To find a crystal among 13 crystals of space group P312 whose transverse speed of sound equals 5.5 km/s within 0.2 km/s, we calculated the transverse speed of sound candidate by candidate using PBEsol in the unnamed plane-wave code. For each candidate, the volume per atom obtained in earlier calculations is given in the table below.

| candidate | volume per atom (Å³) |
|---|---|
| CaBiAsO6 | 13.1 |
| NbAl10W | 15.6 |
| TiMoN2 | 9.6 |
| SrMnTeO6 | 13.4 |
| SrBiSbO6 | 15.2 |
| BaBiAsO6 | 15.4 |
| KMnAgCl6 | 27.2 |
| VMoN2 | 9.1 |
| MgSnPbBr6 | 31.1 |
| SrMnSO6 | 11.6 |
| GaBiTeO6 | 12.9 |
| ZrMoN2 | 10.8 |
| HfMoN2 | 10.7 |

Earlier results for crystals of space group P312 link a larger volume per atom to a lower transverse speed of sound in most cases, and this tendency served as a guide in choosing among them.

The initial calculation, for MgSnPbBr6, gives 1.5 km/s. The value falls short of the target, and we therefore selected ZrMoN2, whose volume per atom of 10.8 Å³ is smaller. Its calculation gives 4.5 km/s. As the value lies below the target, the search continued with VMoN2, which has a smaller volume per atom of 9.1 Å³ and gives 5.4 km/s. The crystal thus meets the target of 5.5 km/s within the tolerance and is the one the search was aimed at.